The aim is to find the biaxial strain in the (10-10) plane at which the mean nearest-neighbour distance of AlGaCu2O4 (P-3m1) reaches 1.915 Å, within 0.002 Å. Calculations with PBEsol in the unnamed code answer this. The set of possible settings was limited to 0, +1.2, +2.4 and +3.6 %.

A first calculation at 0 % returns 1.871 Å. The result so far is too low. It is known that stretching a crystal usually moves its atoms apart. The next run therefore uses +2.4 %. It gives 1.901 Å. A linear estimate from the last two points puts the target near +3.5 %. We run at +3.6 %, the closest setting available. The result is 1.916 Å. The search stops here. The setting +3.6 % yields 1.916 Å, meeting the target after three runs.